The task is to pick out, among 11 crystals with the cubic perovskite structure, one with a bulk modulus of 149.49 GPa, within 5.00 GPa. Each candidate is calculated in turn with MACE-MPA-0 in MACE 0.3.16. Previous calculations supply the starting point here, namely the mean nearest-neighbour distance of each candidate:

| candidate | mean nearest-neighbour distance (Å) |
|---|---|
| YGaO3 | 2.080 |
| TiSnO3 | 2.135 |
| YBO3 | 1.896 |
| NaMnF3 | 2.280 |
| BaTiO3 | 2.183 |
| CaSnO3 | 2.202 |
| ZrGeO3 | 2.250 |
| YAlO3 | 2.009 |
| MgTaO3 | 2.159 |
| InPbO3 | 2.278 |
| BaSiO3 | 2.081 |

Earlier results for crystals with the cubic perovskite structure offer a useful guide: among them, a larger mean nearest-neighbour distance mostly goes with a lower bulk modulus. That pattern shapes the choice of which candidate to try.

For BaSiO3, the first crystal tried, the result is 180.03 GPa.

The value lies above the target. A larger mean nearest-neighbour distance is needed, and TiSnO3, with 2.135 Å, gives 186.52 GPa.

With TiSnO3, the value went the wrong way, which shows that the mean nearest-neighbour distance is not the only thing that matters. Even so, the search carries on. Being too high, the result points towards a larger mean nearest-neighbour distance, so CaSnO3 is tried next. Its mean nearest-neighbour distance is 2.202 Å, and it yields 149.96 GPa.

With that, the target of 149.49 GPa is met within the tolerance, and the search has found its crystal after three runs.